## The elastic constant C13 of crystals of space group R3c: finding a match to a target

The target is an elastic constant C13 of 24.97 GPa, within 3.00 GPa, among 11 crystals of space group R3c. Each candidate is calculated separately with MACE-MPA-0 in MACE.

Earlier calculations give the formation energy of each candidate:

```
candidate,formation energy (eV/atom)
VAgS3,-0.373
ZnSiSe3,-0.240
ScTiO3,-3.308
ZnSiS3,-0.377
Ag3AsO3,-0.634
LiTaS3,-0.931
MgPbO3,-1.757
MgHfO3,-3.344
ScAlO3,-3.390
GaInO3,-1.834
LiTaSe3,-0.731
```

The choice is guided by earlier results for crystals of space group R3c: where the formation energy is higher, values of elastic constant C13 are mostly lower.

The search starts with MgHfO3: 101.89 GPa. This is more than the target, which points toward a higher formation energy. LiTaS3, with -0.931 eV/atom, gives 27.90 GPa. That meets the target of 24.97 GPa, and the search stops after two runs.